This page records a search for the biaxial strain in the (001) plane that gives CaCu2O3 (Pmmn) a strain normal to the plane of -1.261 %, within 0.100 %. All runs were made with MACE-MPA-0 in MACE. No settings other than -1, -0.5, +0.5 and +1 % are accessible for the runs.

The search is started at +0.5 %, where -0.663 % results. It is known that a crystal that is stretched in a plane usually gets thinner across it. With the current value too high, the search was therefore moved to +1 %, which gave -1.301 %. With this, the target of -1.261 % is met within the tolerance, and the search is ended. About +0.969 % is obtained by interpolation as the setting for exactly -1.261 %.